### Volume per atom of ZrHfN2 (P-6m2) as a function of biaxial strain in the (0001) plane

Calculations with LDA in SIESTA 5.4.2 determine the biaxial strain in the (0001) plane at which the volume per atom of ZrHfN2 (P-6m2) comes to 11.51 Å³, within 0.02 Å³. The available settings are limited to 0, +0.8, +1.6 and +2.4 %.

At +1.6 %, the first result is 11.64 Å³. It is known that stretching a crystal usually gives it more volume. The value so far being too high, +0.8 % was chosen next and gave 11.50 Å³.

This is within the tolerance. The search ends after two runs. Interpolation between the results gives about +0.857 % for exactly 11.51 Å³.